## Determination of the share of Cu replaced by Ag that yields a prescribed volume per atom in AlNiCu3 (Cm)

At which share of Cu replaced by Ag does the volume per atom of AlNiCu3 (Cm) come to 13.8 Å³, within 0.2 Å³? This is determined below with r2SCAN in VASP 6.6.1. The settings considered here are restricted to 0, 33.3, 50, 83.3 and 100 %.

At 0 %, a value of 11.9 Å³ is obtained. The first calculation used the setting at one end of the range and gave a value below the target. The search was accordingly restricted to the remaining side, where 33.3 % yielded 13.2 Å³. A linear estimate from the last two runs places the target near 49 %. The closest setting available is 50 %, and it yields 13.8 Å³. The result is therefore sufficiently close to the target of 13.8 Å³, and no further runs were needed.